MgCl2 (R-3m): reaching a target minimum direct gap by varying the number of layers

Target: a minimum direct gap of 5.47 eV for MgCl2 (R-3m), within 0.02 eV. The number of layers is varied. Runs use LDA in FLEUR MaX-R8.1. Relaxation of the structures was done earlier, with PBE+D3(BJ). Runs are available only at 1, 2, 3 and 4 layers.

The search starts at 2 layers. The result is 5.63 eV. The value is above the target. With one run the direction is not known, so the second run is at 4 layers. Result: 5.38 eV. The runs at 2 layers and 4 layers are on either side of the target. The next one is at 3 layers and gives 5.48 eV. This meets the target of 5.47 eV. No further runs.